We searched 14 crystals that contain carbon for one with a density of 11.35 g/cm³, to within 0.40 g/cm³. Candidates were calculated one after the other with PBEsol in the unnamed code. For all candidates, the mean atomic mass is already known. The values are given in the following table.

| candidate | mean atomic mass (u) |
|---|---|
| ScInC3N6 (R3c) | 25.44 |
| ZrAlSiC (P4/mmm) | 39.58 |
| VMoC2 (P-3m1) | 42.73 |
| TaVMoC3 (P3m1) | 60.65 |
| HfTi2C3 (P-3m1) | 51.71 |
| Zr6C5N (P-31m) | 51.78 |
| Ta2W3C5 (P-6m2) | 97.35 |
| Ta2Nb2C3N (P3m1) | 74.72 |
| Si2Ge4Sn3C (Imm2) | 71.48 |
| LaNbC2 (R-3m) | 63.96 |
| Sc2C (Fd-3m) | 33.97 |
| Ta3NbC4 (P4/mmm) | 85.47 |
| Nb4MoC2N3 (P-6m2) | 53.36 |
| Hf2CN (R-3m) | 95.75 |

For crystals that contain carbon, earlier results indicate that the density is mostly higher where the mean atomic mass is higher. The choice of candidates follows this trend.

For the first candidate, HfTi2C3, the calculation yields a density of 8.03 g/cm³. The result falls short of the target, which points to a crystal with a higher mean atomic mass. For Si2Ge4Sn3C, with 71.48 u, the value is 5.32 g/cm³. The rule of thumb fails for Si2Ge4Sn3C, whose result lies further from the target. The mean atomic mass alone does not determine the outcome, so we proceed with further candidates. Since the result is too low, we moved to a higher mean atomic mass and calculated Ta2W3C5 (97.35 u), obtaining 15.16 g/cm³. From the last two results, a straight line suggests a mean atomic mass of about 87.33 u. The nearest candidate still available is Ta3NbC4, with 85.47 u, and its result is 12.95 g/cm³. The linear estimate based on the last two results is a mean atomic mass of about 76.87 u. We therefore calculated Ta2Nb2C3N, whose mean atomic mass of 74.72 u is the closest among those left, and obtained 11.46 g/cm³. With this result, the crystal is identified after five runs.